Here is our question. Which of 9 crystals that contain barium has a formation energy of -2.9165 eV/atom, within 0.0800 eV/atom? We calculate the formation energy for one candidate at a time, using r2SCAN in VASP 6.6.1.

We already know the mean nearest-neighbour distance for every candidate from earlier calculations. Here they are.

| candidate | structure | mean nearest-neighbour distance (Å) |
|---|---|---|
| BaS | P6_3/mmc | 3.1067 |
| BaLi2 | P6/mmm | 3.3778 |
| Ba2LaAu3O7 | Pmmm | 2.2258 |
| BaSe | rock salt | 3.3362 |
| BaNa2NCl | P4/mmm | 2.6303 |
| Ba3ZrTi2O9 | Amm2 | 2.1071 |
| Ba3Nb2SnO9 | P-3m1 | 2.2202 |
| Ba2TiSnO6 | P4/mmm | 2.1761 |
| BaAg2S2 | P-3m1 | 2.7633 |

Earlier work on crystals that contain barium gives us a hint. If the mean nearest-neighbour distance is larger, the formation energy is mostly higher as well. We follow this hint when choosing. First we calculate BaNa2NCl. The result is -0.8684 eV/atom. This result is too high. So we pick a crystal with a smaller mean nearest-neighbour distance. We choose Ba3ZrTi2O9, whose mean nearest-neighbour distance is 2.1071 Å. It gives -3.5155 eV/atom. By a straight line through the last two points, the target lies near 2.2255 Å in mean nearest-neighbour distance. Ba2LaAu3O7 (2.2258 Å) is nearest and gives -1.7072 eV/atom. A linear estimate from the last two results places the target near a mean nearest-neighbour distance of 2.1464 Å. The closest remaining candidate is Ba2TiSnO6, at 2.1761 Å, giving -2.9754 eV/atom. This is the crystal we were looking for. The search stops here.